To find the biaxial strain in the (001) plane at which the volume per atom of HfCoWSi2 (I-4m2) is 14.56 Å³, within 0.03 Å³, I ran a series of calculations with PBEsol in VASP 6.6.1. The settings open to us are -1.5, 0, +1.5 and +3 %, and no other values can be run.

At 0 %, the first calculation came out at 14.76 Å³.
Since the value was too high and stretching a crystal usually gives it more volume, the sensible next step was −1.5 %. It gave 14.55 Å³.
Since this lies within the tolerance, the search was complete after two runs.
Exactly 14.56 Å³ would lie at about −1.43 %, going by an interpolation between the runs.